## Choice of biaxial strain in the (001) plane for a target volume per atom of HfTiN2 (P4/mmm)

The volume per atom of HfTiN2 (P4/mmm) should reach 10.782 Å³, within 0.030 Å³. The biaxial strain in the (001) plane needed for this is found by PET-OMAD-S calculations in UPET 0.3.1. Calculations are available only at -1, 0, +1 and +2 %.

A first run at 0 % gives 10.445 Å³. As the value is too low and stretching a crystal usually gives it more volume, the next run uses +2 %. The result is 10.787 Å³. This is within tolerance of the target, 10.782 Å³, and the search ends after two runs.